The question was at which biaxial strain in the (010) plane the minimum direct gap of ZrO2 (P2_1/c) reaches 3.910 eV, to within 0.010 eV. I've tried to answer it with WC calculations in SIESTA 5.4.2. The crystal structures themselves come from an earlier relaxation with LDA. Bear in mind that the only settings available for runs are -2.25, -1.5, -0.75 and 0 %.

A first calculation at 0 % came out at 3.667 eV.

The first run used a setting at one end of the range, and its result was too low. That leaves only the settings on one side, so I tried -1.5 % next, which gave 3.799 eV.

Drawing a straight line through the last two results gives about -2.76 % for the target. The closest setting I could use was -2.25 %, and there the result was 3.905 eV.

That falls within the tolerance, so no further runs were needed.